This entry records the search for a crystal, among 11 crystals that contain cobalt, with a volume per atom of 11.4 Å³, within 0.3 Å³. The volume per atom is calculated with PBE in the unnamed plane-wave code, one candidate at a time.

The mean atomic mass of each candidate is already known and is listed below.

| candidate | mean atomic mass (u) |
|---|---|
| Ti4CoPt3Si8 (Pm) | 66.3 |
| CrCoSi2 (P2_1) | 41.8 |
| LaCoO3 (cubic perovskite) | 49.2 |
| Co5Ni3Si3Ge5 (Pm) | 57.4 |
| Co2B (I4/mcm) | 42.9 |
| Al2Co6C (P4/mmm) | 46.6 |
| Zn4CoCuHg4 (Cmm2) | 118.6 |
| LaCo2Si2 (I4/mmm) | 62.6 |
| Mn3Co3Sn2 (Amm2) | 72.4 |
| CoNiAs2 (P-3m1) | 66.9 |
| Be3CoO4 (I-42m) | 18.7 |

The search is guided by earlier results for crystals that contain cobalt: in these, a higher mean atomic mass is mostly accompanied by a larger volume per atom. The initial calculation, for CoNiAs2, returns 14.1 Å³. That is too high, so the next candidate has a lower mean atomic mass: LaCoO3, at 49.2 u. It gives 11.3 Å³. With this result inside the tolerance, the crystal sought has been found after two runs.